The aim here is to find the biaxial strain in the (0001) plane at which the band gap of Sc2InN3 (P-3m1) reaches 1.00 eV within 0.01 eV, using PBE calculations in GPAW. Runs are available at -0.8, 0, +0.8 and +1.6 % and at no other settings, which means the setting in question can only be one of these.

The first run, at 0 %, gives 1.06 eV. This is too high, and since one run alone does not show which way to go, a second run is made at +0.8 %, giving 1.11 eV. A linear estimate from the last two results places the target near -0.96 %. The closest setting available is -0.8 %, where the value is 1.00 eV. This lies within the tolerance, so the search ends here after three runs.